Which of 9 films that contain molybdenum has a surface energy of 3.264 J/m², within 0.060 J/m²? The surface energy is calculated for one candidate at a time, with PET-OMAD-S in UPET 0.3.1.

For each candidate, the mean nearest-neighbour distance was calculated earlier. These values appear below.

| candidate | crystal structure | film | mean nearest-neighbour distance (Å) |
|---|---|---|---|
| W4Mo3(110) | I4/mmm | 8.9 Å | 2.6459 |
| Ta2WMoSi8(010) | Cmm2 | 4.0 Å | 2.5433 |
| WMoSi2(10-10) | P-3m1 | 5.4 Å | 2.4971 |
| MoP2(100) | C2/m | 3.7 Å | 2.4050 |
| MoB2(11-20) | P6/mmm | 4.5 Å | 1.9207 |
| Rh3Mo(0001) | P6_3/mmc | 8.7 Å | 2.5566 |
| TiMoN2(10-10) | P-3m1 | 9.8 Å | 2.0781 |
| IrMo(001) | Pmma | 14.4 Å | 2.6812 |
| TaMo(100) | Cmmm | 8.0 Å | 2.6651 |

Earlier results for films that contain molybdenum suggest a rule. A larger mean nearest-neighbour distance mostly comes with a higher surface energy. Candidates were chosen with this in mind.

First, TaMo(100) is tried. It gives a surface energy of 3.348 J/m². The value is too high. The search moves to a smaller mean nearest-neighbour distance. W4Mo3(110), with 2.6459 Å, gives 3.276 J/m². This crystal is therefore the one sought.